At which biaxial strain in the (001) plane does the density of NiPdGe2 (P2_1/c) reach 8.278 g/cm³, within 0.020 g/cm³? Calculations with PBE in VASP 6.6.1 answer this. Runs can be performed at -1.5, 0, +1.5 and +3 % and at no other setting.

First run: +1.5 %, with 8.333 g/cm³.

The value so far is too high. Since stretching a crystal usually lowers its density, the next setting is +3 %, which gives 8.248 g/cm³.

Between the neighbouring settings +1.5 % and +3 %, the results pass the target 8.278 g/cm³ without either coming within the tolerance. Setting +3 % comes closest, with 8.248 g/cm³. By linear interpolation the target would be reached at about +2.5 %.